The aim is to find the strain along [010] under uniaxial stress that brings the minimum optical phonon frequency of ScNbN2O (Cmmm) to 85 cm⁻¹, with a tolerance of 1 cm⁻¹. Runs were done with PBE in VASP 6.6.1. It should be kept in mind that calculations are possible at -1, 0, +1 and +2 % and at no other settings.

Starting at 0 %, the result is 73 cm⁻¹.

The value is below the target. Since a single run does not show which way to go, a second one was made at +1 %, giving 79 cm⁻¹.

The linear estimate based on the last two points is about +2.0 %. Since +2 % is the nearest setting that can be used, it was run next and yields 85 cm⁻¹.

This meets the target: at +2 %, 85 cm⁻¹ is obtained, after three runs in total.